You wanted to know what biaxial strain in the (001) plane brings the mean nearest-neighbour distance of SrRuO3 (I4/mcm) to 2.120 Å, give or take 0.002 Å. I ran r2SCAN calculations in VASP to find out. Bear in mind that the only settings available for runs are -3, -1.5, 0, +1.5 and +3 %.

A first calculation at 0 % came out at 2.102 Å.
Because stretching a crystal usually moves its atoms apart, a value that is too low tells you which side of the range to search. I therefore went to +1.5 % and got 2.110 Å.
A linear estimate from the last two points puts the target at roughly +3.4 %, so the next run was at +3 %, the closest available setting, giving 2.119 Å.
So +3 % does the job, giving 2.119 Å against the target of 2.120 Å, and it took three runs.